**Matching a target transverse speed of sound within crystals of space group Amm2**

Question: which of 17 crystals of space group Amm2 has a transverse speed of sound of 2.93 km/s, within 0.09 km/s? The transverse speed of sound is calculated with PET-OMat-S in UPET, one candidate at a time. The mean nearest-neighbour distance of every candidate is known from earlier calculations and listed below.

| candidate | mean nearest-neighbour distance (Å) |
|---|---|
| TaWO5 | 1.9400 |
| Pd5PtSi2Ge | 2.4756 |
| Hf3Ti2NbN6 | 2.1973 |
| Ga3InSbAs3 | 2.5665 |
| CoNiB2 | 1.9453 |
| FeCoB2 | 1.9685 |
| Zn2CdCuO4 | 1.9897 |
| Sr4In2PN | 2.8480 |
| NbWSi4 | 2.5970 |
| Al2In2BiP3 | 2.4987 |
| Y3Sc3FeSb2 | 2.8932 |
| AlIn3BiAs3 | 2.6611 |
| ZrNbZn2 | 2.6613 |
| MnFeCoNi9 | 2.4757 |
| Hf3Nb3B4 | 2.2506 |
| ScNbSi2 | 2.6618 |
| Hf3WSi8 | 2.5518 |

Since a larger mean nearest-neighbour distance has mostly meant a lower transverse speed of sound for crystals of space group Amm2 in earlier results, the next candidate is picked by its mean nearest-neighbour distance. The first candidate, NbWSi4, gives 3.12 km/s. The result is too high. Next comes ScNbSi2, whose mean nearest-neighbour distance is larger (2.6618 Å). It gives 2.84 km/s. With this result the search has found its crystal, after two runs.